## Crystals of space group C2: screening by band gap

The band gap of 12 crystals of space group C2 is calculated one candidate at a time, with PW91 in GPAW 26.7.0, until one comes within 0.200 eV of 2.937 eV. The crystal structures were relaxed beforehand with PBEsol, a different method from the one used for these values. For each candidate, the mean atomic mass is known in advance. The values are:

| candidate | mean atomic mass (u) |
|---|---|
| LaScSi2O7 | 32 |
| Si3GeO8 | 24 |
| Si2GeSnO8 | 31 |
| Sc2Al2GaInN6 | 34 |
| TiSiO4 | 23 |
| Zn6Te5Se | 92 |
| Si9Pb | 46 |
| Ti2GeO6 | 29 |
| Hf3GeO8 | 61 |
| ZrSiO4 | 31 |
| Ge9Pb | 86 |
| SnSiO4 | 35 |

Earlier results for crystals of space group C2 show that a higher mean atomic mass mostly goes with a smaller band gap. This tendency guided the choice of candidates.

The first candidate is Si2GeSnO8, with a calculated band gap of 3.468 eV. The value exceeds the target. The next candidate therefore has a higher mean atomic mass: SnSiO4, at 35 u, which gives 3.042 eV. This crystal is therefore the one sought.